We looked for an electron affinity of 2.44 eV, within 0.10 eV, among 11 single layers. One candidate at a time was calculated with PBE+SOC in GPAW. The crystal structures had been relaxed beforehand with a different method, PBEsol. Earlier calculations provide the band gap for every candidate. These values are given in the following table.

| candidate | band gap (eV) |
|---|---|
| SnO | 3.1 |
| CaHCl | 3.9 |
| MoSe2 | 1.4 |
| CaHI | 3.6 |
| ZnCdF4 | 4.0 |
| CaHBr | 4.2 |
| Zr2HfSe6 | 0.2 |
| ZrSe2 | 0.2 |
| MoTe2 | 1.0 |
| MgO | 3.0 |
| VReS4 | 1.2 |

Among single layers, a larger band gap mostly goes with a smaller electron affinity, according to earlier results. We use this to guide the search. VReS4 was calculated first and gave an electron affinity of 4.44 eV. Since the value was above the target, we chose a crystal with a larger band gap. The choice was CaHCl, at 3.9 eV, which gave 2.49 eV. It is therefore the crystal that was looked for. The search required two runs.